The task is set for AlGaInN3 (P3m1). At which biaxial strain in the (0001) plane does its mean nearest-neighbour distance come to 1.938 Å, within 0.001 Å? Calculations with PET-MAD-S 1.6+D3(BJ) in UPET are used to answer this. Calculations can be carried out at -1.5, -0.75, 0, +0.75 and +1.5 %, and at no other settings.

A first run at 0 % gives 1.942 Å.

−1.5 % is chosen next. The reason is that the current value is too high and stretching a crystal usually moves its atoms apart. The run at −1.5 % gives 1.934 Å.

A straight line through the last two results points to about −0.75 %. The closest available setting, −0.75 %, gives 1.938 Å.

The tolerance is met, so no further runs are needed.